Sought: the share of As replaced by P that gives GaAlAs2 (Cm) a lattice parameter b of 3.91 Å ± 0.01 Å. Method: PBEsol. Program: VASP. Calculations are available only at 0, 33.3, 66.7, 83.3 and 100 %.

Run 1: 0 %, result 4.02 Å. Run 1 was placed at a boundary setting and returned a value above the target. All remaining candidates lie on one side of it. The next run, at 33.3 %, returned 3.96 Å. By a linear estimate from the two latest runs, the target lies at about 61 %. The run is made at 66.7 %, the nearest possible setting, and gives 3.91 Å. This satisfies the tolerance for the target value 3.91 Å, and the search ends after three runs.

Runs are tabulated below in the sequence in which they were performed.

```
share replaced (%)  b (Å)
0                    4.02
33.3                 3.96
66.7                 3.91
```